Out of 10 crystals that contain chlorine, the aim was to find one with a minimum direct gap of 9.6 eV, allowing 0.2 eV. Candidates were calculated one after another with TASK in GPAW. We took the crystal structures as previously relaxed with r2SCAN.

For every candidate, the mean atomic mass had been known beforehand. The table below gave it.

```
candidate	mean atomic mass (u)
NaCl (rock salt)	29.22
LiCl (rock salt)	21.20
CaCl2 (Pbcn)	36.99
TlCl (rock salt)	119.91
CsGeCl3 (cubic perovskite)	62.38
KCl (rock salt)	37.27
LiScAg2Cl6 (Fm-3m)	48.03
CaCl2 (Pnnm)	36.99
K2SnCl6 (P2_1/c)	45.51
RbCl (rock salt)	60.46
```

The choice was guided by earlier results for crystals that contain chlorine: among them, a higher mean atomic mass mostly came with a smaller minimum direct gap. For the first candidate, NaCl, the calculation gave 8.8 eV. The value lay below the target, so the search moved to a lower mean atomic mass. For LiCl, with 21.20 u, the calculation gave 9.7 eV. With the value inside the tolerance around the target of 9.6 eV, this crystal was the answer, found after two runs.